We look among 15 crystals that contain hafnium for one with a Drude plasma energy of 4.1 eV, within 0.2 eV. The Drude plasma energy is calculated for one candidate at a time, with r2SCAN in the unnamed plane-wave code.

The volume per atom of the candidates, from earlier calculations, is listed below.

```
candidate          volume per atom (Å³)
HfB (rock salt)                   14.05
ZrHf2TiN2 (Amm2)                  14.79
Zr2HfC3 (I4/mmm)                  12.88
HfTiN2 (R-3m)                     10.61
HfPdRuSi2 (I-4m2)                 15.29
ZrHfTiN3 (P3m1)                   11.08
ScHfAl (P4/nmm)                   22.02
HfNbGe2 (P4/mmm)                  18.89
Hf2TaC2N (P3m1)                   11.78
HfMo2C3 (P-3m1)                   10.96
Hf2TiC2N (P3m1)                   11.49
HfNbN (P3m1)                      14.47
HfTiSi2 (P4/mmm)                  17.91
HfTi2CN2 (I4/mmm)                 10.56
HfSi2 (Fddd)                      15.97
```

In earlier results for crystals that contain hafnium, a lower Drude plasma energy mostly comes with a larger volume per atom. Candidates are chosen with this in mind.

For ZrHfTiN3, the first candidate, the Drude plasma energy is 6.9 eV. Since the value is too high, we try HfSi2. Its volume per atom of 15.97 Å³ is larger. The result is 5.9 eV. This is too high, so a crystal with a larger volume per atom is next: HfNbGe2, with 18.89 Å³. It gives 4.4 eV. Too high, so a crystal with a larger volume per atom is tried: ScHfAl, at 22.02 Å³, which gives 2.8 eV. The search found no matching crystal. Judging by the results and the guiding rule, the wanted volume per atom lies between 18.89 Å³ and 22.02 Å³. The untried candidates all fall outside these limits. Of the computed crystals, HfNbGe2 came nearest, at 4.4 eV.